Point defects in crystals that contain nitrogen: search by change in volume per atom

This search goes through 10 point defects in crystals that contain nitrogen until one reaches a change in volume per atom of 3.17 % within 0.40 %. Calculations use PBEsol in VASP 6.6.1, one candidate at a time.

Earlier calculations give the following values of distance to the site's neighbours for the candidates.

```
candidate   crystal structure                      defect  mean distance to neighbours (Å)
Al2Ga3N5                   Cm  Cd-doped, cell of 30 atoms                            2.172
Zr6CN5                   C2/m                      20% As                            2.560
SiGe5N8                  R-3m  Ga-doped, cell of 28 atoms                            1.928
HfTi3C2N2                Pmmm                       25% O                            2.269
TaNb4N5                  Amm2                       20% F                            2.572
AlGa2AsN2                P3m1   O-doped, cell of 24 atoms                            2.109
MoN                  P6_3/mmc                      25% Mn                            2.075
SrN2                   I4/mmm   O-doped, cell of 24 atoms                            1.429
AlGa2In3N6                 Cm                     5.56% C                            2.070
Al3InN4                    Pm                     12.5% C                            2.017
```

The choice of candidate follows a trend seen in earlier results for point defects in crystals that contain nitrogen: a larger distance to the site's neighbours mostly comes with a larger change in volume per atom.

The first candidate is Al3InN4 with 12.5% C, with a change in volume per atom of 1.45 %.

The value falls short. O-doped AlGa2AsN2, with a larger distance to the site's neighbours of 2.109 Å, is tried next and gives 1.51 %.

The result is below the target. We move to a larger distance to the site's neighbours and try Cd-doped Al2Ga3N5 (2.172 Å), which gives 2.91 %.

This crystal matches the target of 3.17 %, and the search ends after three runs.